The task is to determine the strain along [0001] under uniaxial stress that brings the volume per atom of Mg3Sb2 (P-3m1) to 26.011 Å³ ± 0.020 Å³, by calculations with PBEsol in the unnamed plane-wave code. Results can be obtained at -1.6, -0.8, 0, +0.8 and +1.6 %, but not at intermediate settings.

At 0 %, the starting point, the result is 25.752 Å³. The current result is too low, and stretching a crystal usually gives it more volume. This points to +0.8 % as the next setting. The run there gives 25.872 Å³.

The last two runs, joined by a straight line, meet the target near +1.73 %. Of the available settings, +1.6 % is closest. It gives 25.999 Å³. The search ends here, after three runs. The result is within the tolerance.

Below, the same runs appear in tabular form, earliest first.

| strain (%) | volume per atom (Å³) |
|---|---|
| 0 | 25.752 |
| 0.8 | 25.872 |
| 1.6 | 25.999 |